Our question concerns Fe7Co (Im-3m): what strain along [110] under uniaxial stress brings its density to 8.176 g/cm³, give or take 0.005 g/cm³? To find out, we run PBE calculations in VASP 6.6.1. Keep in mind that runs are available only at -3, -2, -1 and 0 %, so the answer has to be one of these values.

We begin with a run at 0 %, which gives 8.144 g/cm³.

Since the value is too low and stretching a crystal usually lowers its density, there is no need to test settings on the other side. The next run, at -2 %, produces 8.211 g/cm³.

A straight line through the last two runs reaches the target at about -1.0 %. The nearest available setting is -1 %, and it gives 8.179 g/cm³.

Since the value now falls within the tolerance, no further runs are needed, and the search finishes after three runs.